To find which of 13 crystals that contain tungsten reaches a maximum zone-centre phonon frequency without LO shift of 1049.08 cm⁻¹ (within 20.00 cm⁻¹), candidates were run one by one with LDA in the unnamed plane-wave code.

From earlier calculations, the mean nearest-neighbour distance of each candidate is:

```
candidate	structure	mean nearest-neighbour distance (Å)
WSiC2	P6_3mc	1.915
VWN2	P3m1	1.872
WN	WC type	2.170
Ta2W	P-3m1	2.761
WMo2	P-3m1	2.700
TiWO4	Cmmm	1.953
Ru2W	P-3m1	2.576
HfWC2	R-3m	2.196
WMo2C3	P-6m2	2.172
TiWC2	R-3m	2.138
WP2O6	Cmce	1.717
W3Mo5N8	Pmm2	2.133
ZrWSiN	R3m	2.254
```

As earlier results for crystals that contain tungsten show, a larger mean nearest-neighbour distance usually means a lower maximum zone-centre phonon frequency without LO shift. Candidates are chosen with this in mind.

The first candidate is VWN2, and its maximum zone-centre phonon frequency without LO shift comes out as 766.99 cm⁻¹. Too low. Moving to a smaller mean nearest-neighbour distance, the next candidate is WP2O6 (1.717 Å), which gives 1044.13 cm⁻¹. Since this crystal fits, the search stops after two runs.